The search looks among 12 films with (100) faces for one with an ionisation energy of 4.52 eV, within 0.10 eV. Candidates are calculated one by one with r2SCAN in VASP 6.6.1. The table lists the band gap of each candidate from earlier calculations.

\begin{tabular}{lrrr}
\hline
candidate & crystal structure & film & band gap (eV) \\
\hline
Zn4TeSe2S(100) & I-42m & 14.2 Å & 1.018 \\
In5Sb3P2(100) & Imm2 & 4.4 Å & 1.637 \\
Sn4PbTe4Se(100) & I4/mmm & 8.8 Å & 0.646 \\
Al2AsP(100) & Pmn2\_1 & 7.9 Å & 2.181 \\
Li2GePbS4(100) & I-42m & 6.5 Å & 2.280 \\
Cd3Se2S(100) & I-4m2 & 8.6 Å & 1.831 \\
Pb4TeSeS2(100) & C2/m & 7.0 Å & 0.665 \\
ZnSn2O3(100) & C2/m & 4.4 Å & 0.954 \\
MgSb2O6(100) & P4\_2/mnm & 7.1 Å & 2.332 \\
CdSeO4(100) & Pmn2\_1 & 9.9 Å & 2.824 \\
BaClF(100) & P4/nmm & 6.5 Å & 5.338 \\
AlIn2Sb3(100) & I-4m2 & 6.9 Å & 0.346 \\
\hline
\end{tabular}

The choice among films with (100) faces is guided by earlier results. Within films with (100) faces, a larger band gap mostly comes with a higher ionisation energy. First, In5Sb3P2(100) is calculated: 5.22 eV. Too high, so the search moves to a smaller band gap. ZnSn2O3(100), with 0.954 eV, gives 4.75 eV. By a straight line through the two latest results, the target lies near a band gap of 0.620 eV. The nearest remaining candidate is Sn4PbTe4Se(100), with 0.646 eV, which gives 4.58 eV. This is the crystal that was looked for, and the search ends.